At which share of Si replaced by Se does the lattice parameter a of SiO2 (rutile) come to 4.2714 Å, to within 0.0070 Å? This is answered here by PBEsol calculations using the unnamed plane-wave code. Runs are limited to the following settings: 0, 6.25, 12.5 and 25 %.

Starting at 25 %, the calculation yields 4.3307 Å. At the outermost setting used in the first run, the value came out too high, which leaves only the settings on one side. Of these, 6.25 % is taken next and gives 4.2275 Å.

A linear estimate from the last two results places the target near 14.2 %. The closest setting available is 12.5 %, which yields 4.2684 Å. The result agrees with the target, 4.2714 Å, to within the tolerance. The search is therefore stopped.